The task is to find, among 11 sheets that contain chlorine, a crystal whose band gap is 1.53 eV to within 0.05 eV. Candidates are computed one by one with r2SCAN+rVV10 in the unnamed plane-wave code.

From earlier calculations, the candidates have these values of mean nearest-neighbour distance:

```
candidate             form  mean nearest-neighbour distance (Å)
VCrCl2O2      single layer                                2.093
MnCrAl2Cl4O4      2 layers                                2.027
V2Br3Cl2F     single layer                                2.262
V2Br3Cl3      single layer                                2.430
Cr2InFeCl4O4  single layer                                2.136
CoCl2             3 layers                                2.428
MnCl3         single layer                                2.270
TiAsCl        single layer                                2.506
MnNiCl4       single layer                                2.428
NiHgCl4       single layer                                2.455
V2Br3ClF2     single layer                                2.225
```

We choose with a rule drawn from earlier results for sheets that contain chlorine: a larger mean nearest-neighbour distance mostly means a larger band gap.

The first candidate is Cr2InFeCl4O4, with a band gap of 0.71 eV. The value is below the target, so we turn to a crystal with a larger mean nearest-neighbour distance. For MnCl3, at 2.270 Å, the result is 0.71 eV. The result lies below the target. We therefore move to NiHgCl4, with a larger mean nearest-neighbour distance of 2.455 Å, and obtain 2.43 eV. To bring the value down, we pick CoCl2, whose mean nearest-neighbour distance of 2.428 Å is smaller. This yields 1.52 eV. So this crystal is the answer, matching 1.53 eV closely enough.